TaAl3 (I4/mmm): setting the volume per atom through the choice of pressure

To find the pressure at which TaAl3 (I4/mmm) has a volume per atom of 14.87 Å³ (within 0.05 Å³), I ran a series of rev-vdW-DF2 calculations in VASP. The available settings are limited to 0, 3, 6 and 9 GPa, so the answer has to be taken from among these.

At 0 GPa, the calculation gives 15.80 Å³. Because pressure lowers the volume per atom, and the current value is too high, the appropriate next step is 3 GPa. The run there gives 15.46 Å³. A straight line through the last two runs reaches the target at about 8.2 GPa. The nearest available setting is 9 GPa, which gave 14.88 Å³. This lies within the tolerance, so the search ends here.